### Mg2Si (antifluorite): the mean nearest-neighbour distance as a function of the strain along [001] under uniaxial stress

At which strain along [001] under uniaxial stress does the mean nearest-neighbour distance of Mg2Si (antifluorite) reach 2.757 Å, within 0.002 Å? Calculations with PBEsol in Quantum ESPRESSO 7.5 are used to find out. Calculations are available only at -3, -1.5, 0, +1.5 and +3 %.

The search begins at 0 %, which gives 2.737 Å. The value so far is too low. Since stretching a crystal usually moves its atoms apart, the next setting is +3 %. It gives 2.756 Å. This meets the tolerance. The search is complete.